Looking for the biaxial strain in the (100) plane that gives AuPdSn8 (C222) a strain normal to the plane of 1.51 % (within 0.30 %). Using PBE in VASP. Settings are limited to -3, -1.5, +1.5 and +3 %. Other values cannot be run.

At -3 % the value is 2.92 %. +1.5 % is next, because a crystal that is stretched in a plane usually gets thinner across it and the value so far is too high. It gives -1.76 %. By a straight line through the last two points, the target lies at about -1.6 %. The run at -1.5 %, the closest setting available, gives 1.53 %. Close enough to 1.51 %. Search done after three runs.